## Setting the density of HgS (zinc blende) through the share of Hg replaced by Pb

The question is at which share of Hg replaced by Pb the density of HgS (zinc blende) reaches 5.98 g/cm³, within 0.10 g/cm³. I answer it with r2SCAN calculations in the unnamed plane-wave code. Keep in mind that the setup allows 0, 25, 50, 75 and 100 % and nothing else.

Starting at 25 %, I get a value of 6.89 g/cm³. That is too high, and one run does not tell me which way to go, so I make a second run at 0 %. It gives 7.42 g/cm³. A straight line through the last two runs reaches the target at about 68 %. The nearest setting available is 75 %, and it gives 5.94 g/cm³. That is within the tolerance, and the search stops here.